Among 12 crystals of space group I4/mmm that contain cadmium, one is sought whose mean nearest-neighbour distance equals 2.87 Å within 0.03 Å. Each candidate is calculated in turn with PET-MAD-S 1.6 in UPET. Each candidate's mean atomic mass is known beforehand and appears in the following table.

| candidate | mean atomic mass (u) |
|---|---|
| ZnCdSn6Te8 | 119.4 |
| Mg2CdPbF8 | 43.4 |
| K2CdCl2F2 | 42.8 |
| ZnCd2Br4F2 | 72.0 |
| CdCu2 | 79.8 |
| InCd2 | 113.2 |
| Cd3Cl4F2 | 57.4 |
| Cd2SnF6 | 50.8 |
| Cd | 112.4 |
| Cd2PbF6 | 60.7 |
| Cd2SnTe3 | 121.1 |
| Cs2CdSnBr2Cl4 | 79.9 |

Earlier results for crystals of space group I4/mmm that contain cadmium show that those with a higher mean atomic mass mostly have a larger mean nearest-neighbour distance. This guides the choice of candidates.

For the first candidate, ZnCd2Br4F2, the calculated mean nearest-neighbour distance is 2.32 Å. Because the last result is too low, the search moves to a crystal with a higher mean atomic mass, namely Cd2SnTe3 (121.1 u). The result is 3.04 Å. A straight line fitted to the previous two results reaches the target at a mean atomic mass of about 109.5 u. Of those not yet calculated, Cd (112.4 u) comes nearest and yields 2.87 Å. That result is within the tolerance, so this is the crystal that was sought.